The aim is to find the pressure at which TiPt3Si4 (Pm) has a density of 10.249 g/cm³, within 0.020 g/cm³. The density is calculated with PBE in CP2K 2026.2. The available settings are restricted to 0, 1.5, 3, 4.5 and 6 GPa.

At 0 GPa, the first calculation yields 9.974 g/cm³.

3 GPa is chosen next because the value so far is too low and pressure raises the density. It gives 10.162 g/cm³.

A straight line through the last two runs reaches the target at about 4.4 GPa. The nearest available setting is 4.5 GPa, which gives 10.251 g/cm³.

The result matches 10.249 g/cm³ within the tolerance. The search ends here.